Using rVV10 in VASP, we look for the share of Te replaced by S at which Ti3WTe3Se5 (P3m1) reaches a density of states near the Fermi level of 0.49 states/eV per atom, allowing 0.01 states/eV per atom either way. Only a fixed set of settings is available for runs, namely 0, 33.3, 66.7 and 100 %.

At 66.7 %, the first calculation gives 0.40 states/eV per atom. That falls short of the target. To see which way to go we need a second run, at 0 %, and it gives 0.57 states/eV per atom. Drawing a straight line through the last two results puts the target near 31 %. We run the closest setting, 33.3 %, and get 0.49 states/eV per atom. The target of 0.49 states/eV per atom is met within the tolerance, and the search ends here.

Here are all the runs described above, in the order we did them:

```
share replaced (%)  DOS within 0.4 eV of the Fermi level (states/eV per atom)
66.7                                                                     0.40
0                                                                        0.57
33.3                                                                     0.49
```